Which of 11 crystals of space group P3m1 has a minimum direct gap of 0.65 eV within 0.09 eV is determined by r2SCAN calculations in VASP, one candidate at a time. The crystal structures were relaxed beforehand with PBEsol. Each candidate's mean atomic mass is already available, as listed below.

| candidate | mean atomic mass (u) |
|---|---|
| CaMg2BiAs | 74.5 |
| ScBN2 | 20.9 |
| Al5GaN6 | 24.1 |
| ScGaN2 | 35.7 |
| CdHgSeS | 106.0 |
| Y3GaN4 | 49.1 |
| Cd4TeSe3 | 101.8 |
| LuCuBrN | 83.1 |
| Be3Cd3SeS5 | 50.3 |
| Ga3AlN4 | 36.5 |
| MgZn2Te3 | 89.6 |

For crystals of space group P3m1, earlier results show that a higher mean atomic mass mostly goes with a smaller minimum direct gap, and the choice of candidates follows this.

The search begins with CaMg2BiAs, at 1.12 eV. The result is too high. Next is MgZn2Te3, whose mean atomic mass is higher (89.6 u), giving 1.98 eV. The result for MgZn2Te3 moved away from the target, against the rule of thumb, so the mean atomic mass does not decide alone. The search continues. Since the value exceeds the target, CdHgSeS follows, with a higher mean atomic mass (106.0 u) and a result of 0.25 eV. A straight line through the last two points meets the target at a mean atomic mass of about 102.2 u, so Cd4TeSe3 (101.8 u) is next. It gives 0.63 eV. The result meets the target of 0.65 eV within tolerance, and the search ends with this crystal after four runs.